Among 11 crystals of space group I-4, one is sought whose formation energy is -1.07 eV/atom within 0.08 eV/atom. Calculations with PBEsol in Quantum ESPRESSO are run on one candidate after another.

For reference, the table below gives the mean nearest-neighbour distance of the candidates, taken from earlier calculations.

```json
[
  {"candidate": "SiPbO4", "mean nearest-neighbour distance (Å)": 1.709},
  {"candidate": "MgZnSiGeP4", "mean nearest-neighbour distance (Å)": 2.311},
  {"candidate": "RbLaAu4O8", "mean nearest-neighbour distance (Å)": 2.095},
  {"candidate": "Mg2SiSnP4", "mean nearest-neighbour distance (Å)": 2.356},
  {"candidate": "BaZrHfPbO6", "mean nearest-neighbour distance (Å)": 2.208},
  {"candidate": "AlPSe4", "mean nearest-neighbour distance (Å)": 2.258},
  {"candidate": "Al2Ga5InP8", "mean nearest-neighbour distance (Å)": 2.369},
  {"candidate": "CdCu2GeSe4", "mean nearest-neighbour distance (Å)": 2.414},
  {"candidate": "AgAuRe2O8", "mean nearest-neighbour distance (Å)": 1.863},
  {"candidate": "HfMo2SiO8", "mean nearest-neighbour distance (Å)": 1.853},
  {"candidate": "LiIn2AgSe4", "mean nearest-neighbour distance (Å)": 2.556}
]
```

Among crystals of space group I-4, a larger mean nearest-neighbour distance has mostly gone with a higher formation energy in earlier results. That guides the choice here.

The search opens with LiIn2AgSe4, whose formation energy is -0.60 eV/atom. The last result sits above the target. Next comes CdCu2GeSe4, with its smaller mean nearest-neighbour distance of 2.414 Å, and it gives -0.30 eV/atom. This time the mean nearest-neighbour distance misled, and the result for CdCu2GeSe4 moved away from the target. The search goes on. Since the result is too high, we turn to AlPSe4, which has a smaller mean nearest-neighbour distance (2.258 Å). It gives -0.35 eV/atom. That is too high, so next is a crystal with a smaller mean nearest-neighbour distance. This is RbLaAu4O8, at 2.095 Å, and it gives -1.04 eV/atom. That matches -1.07 eV/atom within the tolerance, so this is our crystal.